This workflow looks for the pressure that brings the lattice parameter a of HfSnPb2O6 (I4mm) to 5.827 Å, allowing a deviation of 0.004 Å, and answers the question with SevenNet-0 calculations in SevenNet. Calculations are limited to a fixed set of settings, namely 0, 2, 4 and 6 GPa.

The first run, at 0 GPa, gives 5.855 Å. The latest result is too high. The next setting is taken from the side indicated by the fact that pressure usually shortens the lattice parameters, so the search proceeds to 2 GPa, where the value is 5.828 Å. Since the result falls inside the tolerance, the search is complete after two runs.